**Which of the crystals of space group F222 that contain germanium meets a set mean nearest-neighbour distance**

Using SevenNet 0.13.0 with SevenNet-l3i5, we calculate the mean nearest-neighbour distance of 9 crystals of space group F222 that contain germanium one at a time, until one reaches 2.5314 Å within 0.0080 Å.

Known values of mean atomic mass for all candidates:

```
candidate   mean atomic mass (u)
TiWSi2Ge2                     72
TiNbGe4                       72
VSiGe                         51
TiVGe4                        65
TaSiGe                        94
TiVSi2Ge2                     50
GeSn                          96
ScTaGe4                       86
TiTaSi2Ge2                    72
```

The choice is guided by earlier results for crystals of space group F222 that contain germanium: where the mean atomic mass is higher, the mean nearest-neighbour distance is mostly larger as well.

A first run on GeSn yields 2.8264 Å. With the result too high, we turn to VSiGe, which has a lower mean atomic mass (51 u). Result: 2.5246 Å. This crystal is the one sought, so the search ends after two runs.